To find a crystal among 15 crystals that contain cobalt whose maximum zone-centre phonon frequency without LO shift equals 349.1 cm⁻¹ within 10.0 cm⁻¹, we calculated the maximum zone-centre phonon frequency without LO shift candidate by candidate using MACE-MPA-0 in MACE 0.3.16. Each candidate's mean atomic mass was known beforehand and is given in the table below.

| candidate | structure | mean atomic mass (u) |
|---|---|---|
| Co2PdPtSi4 | Pm | 66.5 |
| Co4NiSi10 | C2/m | 38.4 |
| MgZn4CoO6 | P3m1 | 36.7 |
| CoPt2Si6 | Immm | 68.6 |
| CdCoO2 | R3m | 50.8 |
| CoNiRu2 | P-6m2 | 79.9 |
| Fe4Co3Pt | P4/mmm | 74.4 |
| MgCo2O3 | P3m1 | 31.7 |
| GaCo2Re | Heusler | 93.4 |
| CoNiRuSi6 | P3m1 | 43.0 |
| Zr4CoCu | I422 | 81.2 |
| MnCo2Ge | Heusler | 61.4 |
| MnFe3Co2 | Cmmm | 56.7 |
| MnCoTeSe | P3m1 | 80.1 |
| HfCoBi | half-Heusler | 148.8 |

Among crystals that contain cobalt, earlier results indicate that a higher mean atomic mass is mostly accompanied by a lower maximum zone-centre phonon frequency without LO shift. This relation was used to select the next candidate.

The first candidate, HfCoBi, gives a maximum zone-centre phonon frequency without LO shift of 219.5 cm⁻¹. As the value lies below the target, the search continued with Zr4CoCu, which has a lower mean atomic mass of 81.2 u and gives 197.0 cm⁻¹. Contrary to the rule of thumb, the result for Zr4CoCu moved away from the target, indicating that the mean atomic mass is not the sole factor, and the search continued with the remaining candidates. As the value lies below the target, the search continued with CdCoO2, which has a lower mean atomic mass of 50.8 u and gives 513.2 cm⁻¹. A straight line through the last two results puts the target at a mean atomic mass of about 66.6 u. Of those left, Co2PdPtSi4 comes nearest (66.5 u), and it gives 402.9 cm⁻¹. A straight line through the last two results puts the target at a mean atomic mass of about 74.2 u. Of the candidates left, Fe4Co3Pt comes nearest, with 74.4 u. It gives 257.6 cm⁻¹. Going by a linear estimate through the last two results, the target lies at a mean atomic mass near 69.4 u. Among the remaining crystals, CoPt2Si6 is closest with 68.6 u, and it gives 342.7 cm⁻¹. This candidate is accordingly the crystal in question, which brought the search to an end.